# On the biaxial strain in the (0001) plane at which Mg2Zn3Cd2O7 (R3m) attains a set mean nearest-neighbour distance

The biaxial strain in the (0001) plane is to be found at which Mg2Zn3Cd2O7 (R3m) has a mean nearest-neighbour distance of 2.0374 Å, within 0.0010 Å. Calculations are done with BLYP+D3 in SIESTA 5.4.2. Runs can be performed at the following settings only: -2.4, -1.2, 0, +1.2 and +2.4 %.

At 0 %, the first result is 2.0270 Å. The value so far is too low. Since stretching a crystal usually moves its atoms apart, +1.2 % was run next. It gave 2.0327 Å. The last two runs, joined by a straight line, point to about +2.2 %. At +2.4 %, the nearest available, 2.0373 Å is obtained. With this, the target of 2.0374 Å is matched within the tolerance. The search ends here.

For reference, the runs are tabulated below in the order in which they were made.

```
strain (%)  mean nearest-neighbour distance (Å)
0                                        2.0270
1.2                                      2.0327
2.4                                      2.0373
```